Screening of crystals of three elements for a specified formation energy

The task is to find which of 9 crystals of three elements has a formation energy of -0.514 eV/atom, to within 0.040 eV/atom. The formation energy is calculated for one candidate at a time with r2SCAN in the unnamed code. The mean nearest-neighbour distance of each candidate is known from earlier calculations and is listed below.

```
candidate  structure  mean nearest-neighbour distance (Å)
Ga5As2P3         R3m                                2.377
TaSiGe        P4/nmm                                2.696
Nb4CN         P2_1/m                                2.177
Al4CuPt         I422                                2.561
Rb2Sn2O3        R-3m                                2.341
LuSc7Te          P-6                                3.060
Co3Ni3Ir         R3m                                2.470
TaMoN2          Pmm2                                2.193
W4SiGe7         Imm2                                2.646
```

Past results for crystals of three elements suggest that a larger mean nearest-neighbour distance mostly means a higher formation energy, and this is used to guide the search.

1. We began with Rb2Sn2O3, which gives -1.577 eV/atom.
2. This is below the target, so a crystal with a larger mean nearest-neighbour distance was chosen next: LuSc7Te, whose mean nearest-neighbour distance is 3.060 Å. It gives -0.322 eV/atom.
3. Being too high, this points towards a smaller mean nearest-neighbour distance. The candidate W4SiGe7, with a mean nearest-neighbour distance of 2.646 Å, gives 0.083 eV/atom.
4. W4SiGe7 went the wrong way, against the expected trend. Evidently the mean nearest-neighbour distance does not decide the matter alone. Since the value is too high, the search moves to a smaller mean nearest-neighbour distance and takes Ga5As2P3 (2.377 Å), which yields -0.489 eV/atom.

This is the crystal sought, and the search ends after four runs.